The question is at which biaxial strain in the (110) plane the density of Sr2ZrHfO6 (I4/m) comes to 6.26 g/cm³, within 0.03 g/cm³. It is settled by PET-OMat-S calculations run in UPET. Calculations are available at -3, -1.5, 0, +1.5 and +3 % and at no other settings.

Starting at 0 %: 6.40 g/cm³. Next run: +3 %, chosen because the value is too high and stretching a crystal usually lowers its density. It gives 6.12 g/cm³.

By a straight line through the last two points, the target lies at about +1.5 %. The run at +1.5 %, the closest setting available, gives 6.26 g/cm³. Close enough to 6.26 g/cm³, and the search stops here.

Table of these runs, chronological:

```
strain (%),density (g/cm³)
0,6.40
3,6.12
1.5,6.26
```